Which of 9 crystals of space group P-42m has a Debye temperature of 348.4 K, within 20.0 K? To answer this, the Debye temperature is computed for each candidate in turn, with MACE-MPA-0 in MACE 0.3.16.

The candidates and their mean nearest-neighbour distances, taken from earlier calculations, are as follows.

```
candidate   mean nearest-neighbour distance (Å)
Si6SnC                                    2.151
AlGaB2As4                                 2.236
Sc2Ga5InN8                                2.007
ZnCdHg2S4                                 2.458
Zn4TeSeS2                                 2.444
Zn4TeSeO2                                 2.188
Zn2CdHgS4                                 2.427
AlGaB2N4                                  1.707
ScAl2GaN4                                 1.950
```

Previous results for crystals of space group P-42m show mean nearest-neighbour distance and Debye temperature varying in opposite directions in most cases, those with a larger mean nearest-neighbour distance having a lower Debye temperature. This was used to direct the search.

The first candidate is Zn2CdHgS4, with a calculated Debye temperature of 247.1 K. The result lies below the target, so AlGaB2As4, whose mean nearest-neighbour distance is smaller at 2.236 Å, is calculated next. It yields 363.9 K. As the result lies within the tolerance, the search ended with this crystal.